We search 12 crystals that contain tantalum for one whose formation energy equals -2.36 eV/atom within 0.06 eV/atom. Each candidate in turn gets a calculation with PBEsol in VASP.

The following table collects the mean nearest-neighbour distance of the candidates, as earlier calculations give it.

\begin{tabular}{lrr}
\hline
candidate & structure & mean nearest-neighbour distance (Å) \\
\hline
TaNbWC3 & I4mm & 2.1877 \\
TiTaAl3Co3 & R-3m & 2.6274 \\
TaFeTe2O2 & Cmmm & 2.2382 \\
Li2Ta3NbAg2O12 & R3 & 1.9880 \\
Ta3Ge & Cu3Au type & 2.8752 \\
TaAl2 & fluorite & 2.6871 \\
TaSi5Ge3C3 & Cm & 2.0198 \\
Ta4Nb2CN2 & P1 & 2.1508 \\
TaNbSi2 & P4/mmm & 2.5491 \\
Li2TaVS6 & R3 & 2.3012 \\
TiTa2Nb3N6 & Cm & 2.1441 \\
TaAgS3 & R3c & 2.3520 \\
\hline
\end{tabular}

Among crystals that contain tantalum, a larger mean nearest-neighbour distance mostly goes with a higher formation energy, as earlier results show. The search uses this to choose its candidates.

The first candidate, TaAgS3, gives -0.57 eV/atom.

Since the value is too high, we choose Li2Ta3NbAg2O12, with a smaller mean nearest-neighbour distance of 1.9880 Å. The calculation gives -2.37 eV/atom.

That matches the target of -2.36 eV/atom, and the search stops after two runs.